We looked for a crystal with an ionisation energy of 4.090 eV, within 0.080 eV, among 10 films that contain lithium. Each candidate was calculated in turn with PBE+D3 in CP2K. The atomic positions and cells had been relaxed with PBE before the present calculations were made. Previous calculations supplied the band gap of all candidates, which are set out in the following table.

| candidate | crystal structure | film | band gap (eV) |
|---|---|---|---|
| Li4SiGeS6(010) | Cm | 17.7 Å | 2.4 |
| NaLiAl2S4(11-20) | P3m1 | 9.6 Å | 2.2 |
| Li2O(111) | antifluorite | 16.0 Å | 3.3 |
| Li3P(11-20) | P6_3/mmc | 8.5 Å | 1.0 |
| LiMgH3(11-20) | R3c | 9.9 Å | 3.1 |
| LiCuO(110) | I4/mmm | 12.0 Å | 1.5 |
| Cs2LiCl3(110) | Cmcm | 4.2 Å | 4.5 |
| LiGaAsI(11-20) | R3m | 6.2 Å | 0.9 |
| CsLiBr2(100) | P4/nmm | 7.8 Å | 4.0 |
| Na3Li3Sb2(11-20) | P3m1 | 10.1 Å | 0.7 |

The selection was guided by earlier results for films that contain lithium, in which the ionisation energy was mostly higher where the band gap was larger.

For LiMgH3(11-20), the first candidate, the ionisation energy was 5.587 eV. Too high a value led to Li3P(11-20), whose band gap of 1.0 eV was smaller. The calculation gave 4.094 eV. The crystal examined last was accordingly the one being looked for.